To identify, among 11 crystals that contain phosphorus, a crystal with a mean nearest-neighbour distance of 2.40 Å to within 0.03 Å, r2SCAN calculations in VASP 6.6.1 are carried out for one candidate after another.

For each candidate, the mean atomic mass is available beforehand, as shown below.

| candidate | mean atomic mass (u) |
|---|---|
| CsZnP (P-6m2) | 76 |
| Ag3Bi2PSe6 (P-3m1) | 104 |
| Al2B6AsP7 (P3m1) | 26 |
| Al2SbP (Pm) | 52 |
| In4SbAsP2 (Cm) | 90 |
| Ga2InBi2P (I-4m2) | 117 |
| P3N5 (Imm2) | 20 |
| LiPSe2 (Cc) | 49 |
| Si3Sn3P8 (Pm) | 49 |
| AlBP2 (P-4m2) | 25 |
| Al3InP4 (I-42m) | 40 |

The choice is guided by earlier results for crystals that contain phosphorus, in which the mean nearest-neighbour distance is mostly larger where the mean atomic mass is higher.

1. We begin with CsZnP, which gives 2.83 Å.
2. This is too high, so a crystal with a lower mean atomic mass is taken next: Al3InP4, whose mean atomic mass is 40 u. It gives 2.39 Å.

This crystal therefore meets the requirement, and the search is complete.